The aim is to find, among 14 crystals that contain iron, a crystal with a formation energy of -1.449 eV/atom, accepted within 0.060 eV/atom. Each candidate is calculated separately with PBE+U, using VASP 6.6.1. The mean atomic mass of each candidate is already known and is listed below.

<table>
<tr><th>candidate</th><th>mean atomic mass (u)</th></tr>
<tr><td>VFeO2F2 (Pmc2_1)</td><td>29.46</td></tr>
<tr><td>FeAgPbF6 (P-31c)</td><td>53.88</td></tr>
<tr><td>FeNi5O8 (R-3m)</td><td>34.09</td></tr>
<tr><td>Ca2Fe2O5 (Cc)</td><td>30.20</td></tr>
<tr><td>Rb2Na4Fe2O5 (P4_2/mnm)</td><td>34.97</td></tr>
<tr><td>Tl2FeF8 (P2_1/c)</td><td>56.05</td></tr>
<tr><td>NbFe6Pb4O16 (C2)</td><td>56.03</td></tr>
<tr><td>LiFeOF2 (C2/c)</td><td>23.36</td></tr>
<tr><td>NaFeF4 (P2_1/c)</td><td>25.80</td></tr>
<tr><td>Ca3ScFeO6 (R-3c)</td><td>28.82</td></tr>
<tr><td>Zr2FeAgF11 (C2/m)</td><td>37.01</td></tr>
<tr><td>Cs5FeCo2O6 (I-42d)</td><td>66.73</td></tr>
<tr><td>Ba2AlFeO5 (Imma)</td><td>48.61</td></tr>
<tr><td>CsBaFeO3 (Cmce)</td><td>62.35</td></tr>
</table>

Previous results for crystals that contain iron point to a common trend, in which candidates with a higher mean atomic mass mostly have a higher formation energy. This trend is used to pick the next candidate. For the first candidate, Zr2FeAgF11, the calculation gives -3.438 eV/atom. Since the value is too low, a candidate with a higher mean atomic mass is chosen next. This is Cs5FeCo2O6, whose mean atomic mass is 66.73 u, and its result is -1.484 eV/atom. This value matches -1.449 eV/atom within the tolerance, so this crystal is the one that was looked for.